Matching a desired elastic constant C44 within a set of crystals that contain nitrogen

The question here is which of 8 crystals that contain nitrogen has an elastic constant C44 of 100.3 GPa, to within 4.0 GPa. I calculated the elastic constant C44 of the candidates one after another with PBEsol, using VASP.

The volume per atom of every candidate is known from earlier calculations and is given in the following table.

| candidate | volume per atom (Å³) |
|---|---|
| GaBN2 (P3m1) | 8.551 |
| Zr2HfCN2 (P-3m1) | 11.994 |
| Y3MgN (Pm-3m) | 22.415 |
| Hf3N4 (Fd-3m) | 12.949 |
| ScIn3N4 (Pm-3m) | 12.275 |
| ZrPbN2 (R-3m) | 14.501 |
| LiAgSnN2 (P-4m2) | 13.764 |
| PbCN2 (R-3m) | 16.984 |

For crystals that contain nitrogen, previous results indicate that the elastic constant C44 is mostly lower when the volume per atom is larger. This guided my selection. The search opened with PbCN2, which yielded 15.6 GPa. This is too low, so I turned to a crystal with a smaller volume per atom: ScIn3N4, whose volume per atom is 12.275 Å³. It gave 127.4 GPa. A linear estimate from the last two results places the target near a volume per atom of 13.416 Å³. The nearest remaining candidate is LiAgSnN2, with 13.764 Å³, which gave 23.7 GPa. A straight line through the last two results puts the target at a volume per atom of about 12.664 Å³. Of the remaining candidates, Hf3N4 comes closest, at 12.949 Å³, and it gave 116.2 GPa. The search did not yield a crystal with the target value of 100.3 GPa. From the trend in my results and the rule I followed, the volume per atom of such a crystal should lie between 12.949 Å³ and 13.764 Å³, but no candidate that I have not yet computed falls there. The closest was Hf3N4, with 116.2 GPa.